To find the pressure that gives CF4 (C2/c) a lattice parameter b of 3.9310 Å (within 0.0300 Å), I ran VASP with HSE06+D3 at several settings. We can only run it at 0, 2, 4, 6 and 8 GPa.

First I tried 6 GPa. The result was 3.8482 Å. We are too low at this point. It is known that pressure usually shortens the lattice parameters. That points to 2 GPa, which gives 4.0505 Å. A linear estimate from the last two runs puts the target near 4.4 GPa. I used 4 GPa, the closest setting available. The result was 3.9315 Å. This lies within the tolerance of the target. The search took three runs.